## Searching crystals of space group I4_1md for a target linear thermal expansion coefficient at 300 K

We search 12 crystals of space group I4_1md for one with a linear thermal expansion coefficient at 300 K of 11.8 ×10⁻⁶/K, within 0.1 ×10⁻⁶/K, and calculate each candidate in turn with PET-OMAD-S in UPET.

Earlier calculations give the shear modulus for every candidate, as the following table shows.

```json
[
  {"candidate": "NbN", "shear modulus (GPa)": 184},
  {"candidate": "MoAs", "shear modulus (GPa)": 69},
  {"candidate": "NbP", "shear modulus (GPa)": 93},
  {"candidate": "WAs", "shear modulus (GPa)": 74},
  {"candidate": "LaAlSi", "shear modulus (GPa)": 44},
  {"candidate": "RuSiO4", "shear modulus (GPa)": 138},
  {"candidate": "MoP", "shear modulus (GPa)": 90},
  {"candidate": "TaN", "shear modulus (GPa)": 194},
  {"candidate": "GeSnO4", "shear modulus (GPa)": 93},
  {"candidate": "WP", "shear modulus (GPa)": 98},
  {"candidate": "NbAs", "shear modulus (GPa)": 75},
  {"candidate": "SiGeO4", "shear modulus (GPa)": 159}
]
```

Among crystals of space group I4_1md, a higher shear modulus mostly goes with a smaller linear thermal expansion coefficient at 300 K, according to earlier results. This guides which candidate we try. We start with MoAs, which gives 6.7 ×10⁻⁶/K. The value falls short, and LaAlSi (shear modulus 44 GPa, which is lower) comes next, giving 11.8 ×10⁻⁶/K. That makes this crystal the one we want, and we stop here.